Among 11 crystals that contain aluminium, we seek a formation energy of -0.3001 eV/atom, allowing a deviation of 0.0500 eV/atom. Calculations with PBE in VASP 6.6.1 proceed one candidate at a time.

The table below gives the known mean atomic mass of each candidate.

```
candidate,mean atomic mass (u)
Al4SbAs2P (R3m),51.3
Al3GaAs3P (R3m),50.8
Ti3Cr2Al2C3 (R-3m),33.8
Al2TeSe (Fmmm),65.1
AlGa2BSb4 (Pm),83.0
Sc4Al2CuIr (R-3m),61.2
Al3Ga3As5N (Pmm2),56.6
YScAl2N4 (Cm),30.5
YTi2Al3O9 (Cmmm),27.3
Al2GaP2N (P3m1),33.3
TbAl2Fe4 (P4_2/mnm),62.3
```

Earlier results for crystals that contain aluminium show that those with a higher mean atomic mass mostly have a higher formation energy. This guides the choice of candidates.

A first calculation, for Sc4Al2CuIr, returns -0.5431 eV/atom.

This result is too low, so we turn to a crystal with a higher mean atomic mass: Al2TeSe, whose mean atomic mass is 65.1 u. It gives -0.2922 eV/atom.

Here the result agrees with the target of -0.3001 eV/atom, which identifies this crystal as the one sought.